The target is an ionisation energy of 4.93 eV (within 0.01 eV) for SnC (zinc blende). Calculations with HSE06@PBE in GPAW locate the required thickness of a hydrogen-capped film with (110) faces. Geometry relaxation had been carried out with r2SCAN before these calculations. We considered exclusively the values 5.4, 7.2, 9 and 10.8 Å.

We start at 7.2 Å and obtain 5.01 eV.

This is too high, and one run does not indicate the direction, so a second run at 9 Å follows. It gives 4.94 eV.

This lies within the tolerance of the target, so the search ends after two runs.